The aim here is to find the biaxial strain in the (0001) plane at which WMo2N3 (P-3m1) attains a strain normal to the plane of 1.115 %, to within 0.100 %. The answer comes from calculations with PBEsol, run in VASP. Within this study, a crystal can be computed at -1.6, -0.8, +0.8 and +1.6 % only.

Starting at +0.8 % gives a value of −0.457 %. It is well established that a crystal that is stretched in a plane usually gets thinner across it. As the current result was too low, the setting −1.6 % was the sensible next choice, and it returned 1.048 %. With this result inside the tolerance, the search is complete after two runs.